**Determination of the pressure at which Mg3Zn3Cd2O8 (Cm) attains a target density**

The pressure at which the density of Mg3Zn3Cd2O8 (Cm) reaches 5.07 g/cm³, within 0.02 g/cm³, was sought by calculations at the WC level with SIESTA 5.4.2. Runs are available at 0, 3, 6 and 12 GPa only.

The starting point was 0 GPa, for which 4.96 g/cm³ was found. A value that is too low has been obtained up to this point. Since pressure raises the density, the setting 6 GPa is selected next, and the result is 5.18 g/cm³. Drawing a straight line through the last two points yields about 3.0 GPa for the target. The next run was therefore performed at 3 GPa, giving 5.08 g/cm³. The tolerance is met, and the search is concluded with three runs in total.